For K2PdBr4 (P4/mmm), the aim is a volume per atom of 29.625 Å³ within 0.200 Å³, reached by varying the share of Br replaced by Cl. The runs use PBEsol in VASP. Runs can be carried out at 0, 25, 75 and 100 %, and at no other setting.

A first calculation at 100 % yields 28.529 Å³. The value from the first run, made at the end of the available range, is too low. The search accordingly moves to the settings that remain on one side, beginning with 25 %, which gives 31.826 Å³.

By a linear estimate through the last two points, the target lies at about 75 %. The next run therefore uses 75 % and gives 29.546 Å³. This satisfies the tolerance, which concludes the search.

The runs described above are listed below in the order in which they were performed.

| share replaced (%) | volume per atom (Å³) |
|---|---|
| 100 | 28.529 |
| 25 | 31.826 |
| 75 | 29.546 |